# Selecting from crystals that contain magnesium by Young's modulus

The aim is to find which of 13 crystals that contain magnesium has a Young's modulus of 45.4 GPa, to within 1.0 GPa. The Young's modulus is calculated for one candidate at a time with PET-OMAD-S+D3(BJ) in UPET 0.3.1. Each candidate's mean nearest-neighbour distance is already known from earlier work and is given in the table below.

| candidate | structure | mean nearest-neighbour distance (Å) |
|---|---|---|
| Mg4Te3Se | Pmm2 | 2.65 |
| Mg5Te3Se2 | I-4m2 | 2.64 |
| Mg2ZnCdSe4 | P3m1 | 2.50 |
| MgZn2SeS2 | P3m1 | 2.33 |
| Mg2SeS | P-4m2 | 2.46 |
| MgZnSi2S6 | P1 | 2.14 |
| Mg2CdCl6 | C2/m | 2.49 |
| Mg2Cd2TeS3 | R3m | 2.48 |
| MgZn5Se6 | Pmm2 | 2.42 |
| CaMg2Cl6 | C2/m | 2.50 |
| Mg4AsBr5 | P-62m | 2.59 |
| MgZnSe2 | P3m1 | 2.45 |
| Mg5TeS4 | R3m | 2.45 |

In earlier results for crystals that contain magnesium, those with a larger mean nearest-neighbour distance have mostly had a lower Young's modulus. This trend, which holds for crystals that contain magnesium, is used to guide the choice.

The first calculation, for CaMg2Cl6, gives a Young's modulus of 34.4 GPa.

The result falls short of the target, so a crystal with a smaller mean nearest-neighbour distance is needed. MgZn5Se6, with 2.42 Å, gives 65.5 GPa.

A linear estimate from the last two results points to a mean nearest-neighbour distance of roughly 2.47 Å. The closest remaining candidate is Mg2Cd2TeS3, at 2.48 Å, which gives 41.1 GPa.

A straight line through the last two results puts the target at a mean nearest-neighbour distance of about 2.47 Å. Of the candidates left, Mg2SeS comes nearest (2.46 Å), and it gives 36.5 GPa.

For Mg2SeS the result moves away from the target, which shows that the mean nearest-neighbour distance does not decide everything. As the result is too low, the search moves to a smaller mean nearest-neighbour distance, choosing MgZnSe2 (2.45 Å). This gives 44.9 GPa.

The search is complete after five runs, as this is the crystal sought.